## Finding the biaxial strain in the (0001) plane that gives CdHgS2 (R3m) a target in-plane stress

The aim is to find the biaxial strain in the (0001) plane at which CdHgS2 (R3m) has an in-plane stress of 1.997 GPa (tolerance 0.200 GPa). Calculations were run with PBE in VASP. The available settings are limited to -2.4, -1.2, +1.2 and +2.4 %.

At −2.4 %, the starting point, the result is −2.243 GPa.

The value so far is too low. Since more stretching needs more tensile stress, the next run used +1.2 %, which gave 1.083 GPa.

Drawing a straight line through the last two results puts the target near +2.2 %. At +2.4 %, the nearest setting available, the value is 2.105 GPa.

The value is accepted, being within the tolerance, and the search ends.